The thickness of a film with (10-10) faces at which InAs (wurtzite) reaches a set electron affinity

The task is to find the thickness of a film with (10-10) faces at which the electron affinity of InAs (wurtzite) reaches 4.5 eV, within 0.1 eV. Calculations with PBE in GPAW answer this. Calculations are available only at 3.8, 7.6, 11.3 and 15.1 Å.

At 7.6 Å, the first run gives 4.1 eV. The target is higher than this. To learn which way to go, a second run is made at 3.8 Å. It yields 3.8 eV.

This step went in the wrong direction. A run on the other side, at 11.3 Å, gives 4.3 eV. The last step brought the value closer but not close enough. The search continues to 15.1 Å. The result is 4.5 eV. This is within the tolerance. The search ends here.

For reference, the following table gives every run in the order in which it was made.

```
thickness (Å),electron affinity (eV)
7.6,4.1
3.8,3.8
11.3,4.3
15.1,4.5
```